**Searching crystals that contain nickel for a chosen mean nearest-neighbour distance**

Which of 14 crystals that contain nickel has a mean nearest-neighbour distance of 2.433 Å, within 0.010 Å? We calculated the mean nearest-neighbour distance one candidate at a time with PBEsol in VASP. The table gives the known mean atomic mass of every candidate.

| candidate | structure | mean atomic mass (u) |
|---|---|---|
| CoNi2Pd | Pmm2 | 70.68 |
| CoNi4 | I4/m | 58.74 |
| Ni2IrSi2Ge | Pm | 73.07 |
| NiAg | P3m1 | 83.28 |
| MgNiTe4 | P2_1/c | 98.90 |
| Co2NiPtSi2Ge2 | Pmm2 | 71.63 |
| CoNiSb2 | P4mm | 90.29 |
| Co6NiRh | Pmm2 | 64.40 |
| CoNi4PdSi12 | Cmmm | 40.95 |
| HfTaNiSi2 | I-4m2 | 94.86 |
| NiAs2O4 | P4_2/mbc | 38.93 |
| NiMo3 | Cu3Au type | 86.64 |
| Ni4CuAgSn2 | R3m | 80.45 |
| Ti3VAl6Ni2 | P2/m | 39.49 |

Earlier results for crystals that contain nickel show that those with a higher mean atomic mass mostly have a larger mean nearest-neighbour distance, which guides the choice among these candidates.

Starting with NiAs2O4, we obtain 1.831 Å. Since the result is too low, we chose MgNiTe4, whose mean atomic mass is higher at 98.90 u, and obtained 2.630 Å. A linear estimate from the last two results points to a mean atomic mass of about 84.11 u. Among those left, NiAg (83.28 u) is closest, with a result of 2.535 Å. Joining the last two results by a straight line suggests a mean atomic mass of roughly 66.51 u. The closest remaining candidate is Co6NiRh, at 64.40 u, which yields 2.438 Å. That is close enough to the target, 2.433 Å, and the search ends with this crystal after four runs.